The search covers 9 films that contain sulfur. Target: an electron affinity of 4.17 eV, within 0.10 eV. Each run is one LDA calculation in Quantum ESPRESSO for one candidate. Before these calculations, the structures had been relaxed with r2SCAN.

Earlier calculations give the band gap of each candidate:

\begin{tabular}{lrrr}
\hline
candidate & crystal structure & film & band gap (eV) \\
\hline
TlBS3(010) & P2\_1/c & 17.6 Å & 1.631 \\
HgPbS2(11-20) & R3m & 8.2 Å & 1.260 \\
ZnS(10-10) & wurtzite & 13.1 Å & 2.065 \\
CsCSN(100) & Pnma & 15.9 Å & 4.038 \\
CaSO4(001) & Cmcm & 3.5 Å & 4.817 \\
Mg3Se2S(11-20) & P3m1 & 6.2 Å & 2.537 \\
Ba2S3(110) & I4\_1md & 8.3 Å & 2.021 \\
K2S(111) & antifluorite & 17.0 Å & 2.024 \\
CdHgS2(11-20) & R3m & 8.3 Å & 1.012 \\
\hline
\end{tabular}

We use a trend from earlier results. In films that contain sulfur, the electron affinity is mostly smaller when the band gap is larger.

For TlBS3(010), the first candidate, the electron affinity is 3.27 eV. The result is below the target. Next: a crystal with a smaller band gap, namely CdHgS2(11-20) (1.012 eV). Result: 4.99 eV. A straight line through the last two results reaches the target at a band gap near 1.307 eV. The closest candidate still left is HgPbS2(11-20) (1.260 eV), which gives 4.18 eV. The result is within the tolerance of the target. We have found the crystal.